Which of 14 films with (100) faces that contain calcium has a density of states near the Fermi level of 1.56 states/eV per atom, within 0.04 states/eV per atom? We calculate the density of states near the Fermi level with PBEsol in Quantum ESPRESSO 7.5, one candidate at a time. We start from the mean nearest-neighbour distance of each candidate, which earlier calculations provide. The values are collected below.

```
candidate         crystal structure                     film  mean nearest-neighbour distance (Å)
CaLi2(100)                   I4/mmm                    5.7 Å                                3.215
Ba2Ca5(100)                    C2/m                   13.1 Å                                3.816
Ca3Hg2(100)                  P4/mbm                    8.4 Å                                3.087
Ba2Ca3Si5(100)                    –  11 Å, Ba at the surface                                2.734
CaCoNiP2(100)                 I-4m2                    7.7 Å                                2.305
Ca2SiGeB2P2(100)                  –   8 Å, Si at the surface                                2.176
CaPd2As2(100)                I4/mmm                    6.4 Å                                2.572
CaMnSn(100)                  P4/nmm                    4.4 Å                                2.766
Ca3TlHg(100)                      –   8 Å, Tl at the surface                                3.137
CaPd2Ge2(100)                I4/mmm                    4.3 Å                                2.532
CaGeBP(100)                       –   8 Å, Ge at the surface                                2.186
Ca3Y2Si5(100)                     –   11 Å, Y at the surface                                2.711
Sr2Ca3Si5(100)                    –  11 Å, Sr at the surface                                2.725
Ca2CuCl2O2(100)              I4/mmm                    7.7 Å                                2.257
```

Earlier results for films with (100) faces that contain calcium show that those with a larger mean nearest-neighbour distance mostly have a higher density of states near the Fermi level. We use this to guide the choice. The first candidate is Ca2CuCl2O2(100), and its density of states near the Fermi level comes out as 0.31 states/eV per atom. Since we are below the target, we move to a larger mean nearest-neighbour distance and try Ba2Ca5(100), with a mean nearest-neighbour distance of 3.816 Å. This gives 1.53 states/eV per atom. That is close enough to the target of 1.56 states/eV per atom, so the search ends with this crystal after two runs.